**Search for the biaxial strain in the (0001) plane that yields a specified density in Cd4TeS3 (P3m1)**

Runs at different values of the biaxial strain in the (0001) plane were performed with r2SCAN in VASP in order to bring the density of Cd4TeS3 (P3m1) to 5.264 g/cm³, within 0.010 g/cm³. The set of settings for which runs are possible is limited to -3.6, -2.4, -1.2 and 0 %.

A first run at 0 % gives 5.046 g/cm³. Because stretching a crystal usually lowers its density, and the current value is too low, the search was moved to -2.4 %. There, 5.186 g/cm³ was obtained. The straight line through the two latest values crosses the target at roughly -3.7 %. Accordingly, -3.6 % is chosen as the nearest available setting, and 5.258 g/cm³ is obtained. The result therefore agrees with the target of 5.264 g/cm³ within the tolerance, so no further runs were made. In total, three runs were required.